The aim is to find the pressure at which Si4GeC5 (R3m) has a volume per atom of 12.14 Å³ to within 0.01 Å³. Each run is a GFN1-xTB calculation in tblite. The accessible settings are limited to 0, 0.5, 1 and 1.5 GPa.

We start at 1.5 GPa and obtain 12.02 Å³. The current value is too low. It is known that pressure lowers the volume per atom. Accordingly, 1 GPa comes next and yields 12.08 Å³. A straight line through the two latest results crosses the target at roughly 0.50 GPa. With 0.5 GPa as the nearest available setting, the run gives 12.14 Å³. This is within the tolerance, so the search ends after three runs.